Among 13 crystals of four elements, we looked for one with a mean nearest-neighbour distance of 2.6206 Å, within 0.0300 Å. The mean nearest-neighbour distance was calculated with PBEsol in VASP, candidate by candidate.

For each candidate, the mean atomic mass was known in advance. The table gives it.

| candidate | structure | mean atomic mass (u) |
|---|---|---|
| Ba3HfTi2O9 | P4mm | 55.35 |
| AlIn4BAs6 | P3m1 | 78.88 |
| LiAuB2C2 | Imm2 | 41.59 |
| CaGeCS | Pmm2 | 39.19 |
| Al4SbAs2P | I-42m | 51.31 |
| AlGa2AsN4 | Pm | 37.17 |
| CoNi4PdSi12 | Cmmm | 40.95 |
| TaNb2CN2 | Imm2 | 67.80 |
| Ag4SiGeSb4 | Amm2 | 101.92 |
| Ti2VCN2 | Imm2 | 31.12 |
| Pb6Te2Se3S | Pm | 147.28 |
| ScAgSeS | R3m | 65.96 |
| Ga2Ag2SeS3 | Fmm2 | 66.29 |

We relied on a trend seen in crystals of four elements. Where the mean atomic mass was higher, the mean nearest-neighbour distance was mostly larger too. The next candidate was picked on that basis.

The search began with AlGa2AsN4, which gave 1.9073 Å. Below the target. A crystal with a higher mean atomic mass was needed. We took Ag4SiGeSb4 (101.92 u), which gave 2.6456 Å. This was the crystal we were looking for. The search stopped.